For MgCd2HgSe4 (I-42m), the aim is to find the biaxial strain in the (001) plane at which the in-plane stress becomes 0.5 GPa, within 0.1 GPa. This was done with OFR2, using VASP. I should say that runs are possible at -2.4, -1.2, +1.2 and +2.4 % and at nothing in between.

Starting at −2.4 %, the result was −1.0 GPa. Up to now the value is too low. It is known that more stretching needs more tensile stress. Following that, the search moves on to +1.2 %, where the result is 0.5 GPa. This result is close enough to 0.5 GPa, so no further runs are needed. The search took two runs in total.